Using PBE+D3(BJ) in VASP 6.6.1, we calculate the formation energy of one candidate after another from 9 crystals of space group Cm until one comes within 0.0300 eV/atom of -0.2108 eV/atom.

Earlier calculations give the mean nearest-neighbour distance for every candidate, as set out in the following table.

| candidate | mean nearest-neighbour distance (Å) |
|---|---|
| Be2IBr3 | 2.227 |
| HfNbSn2Se8 | 2.649 |
| GaCuIBr3 | 2.580 |
| Sn4Se3S5 | 2.624 |
| Ge2SeS3 | 2.269 |
| InSbTe2Se | 2.871 |
| W3MoS8 | 2.404 |
| BiSb3Te5S | 2.989 |
| Ga4Te3Se3 | 2.630 |

For crystals of space group Cm, previous results indicate that the formation energy is mostly higher where the mean nearest-neighbour distance is larger. The search makes use of this when choosing the next crystal.

First, Ga4Te3Se3 is calculated, giving -0.2481 eV/atom. Since the value falls short of the target, the next candidate should have a larger mean nearest-neighbour distance. This is HfNbSn2Se8, at 2.649 Å, which yields -0.6635 eV/atom. The result for HfNbSn2Se8 moved away from the target, against the rule of thumb, so mean nearest-neighbour distance is not all that counts. The search goes on. Since the value falls short of the target, the next candidate should have a larger mean nearest-neighbour distance. This is BiSb3Te5S, at 2.989 Å, which yields -0.1202 eV/atom. From the last two results, a straight line suggests a mean nearest-neighbour distance of about 2.932 Å. The remaining candidate closest to this is InSbTe2Se (2.871 Å), giving -0.2304 eV/atom. This crystal is therefore the one we were looking for, and no further candidates need checking.